At what pressure does the density of Sc5Al3N8 (R-3m) come to 4.49 g/cm³, to within 0.01 g/cm³? I looked for it with PBEsol, run in VASP. I can only run it at 0, 4, 8 and 12 GPa.

Starting at 8 GPa, I got 4.43 g/cm³. Right now the value is too low. Since pressure raises the density, I moved to 12 GPa. The value there is 4.50 g/cm³. This one is within the tolerance. The search is finished.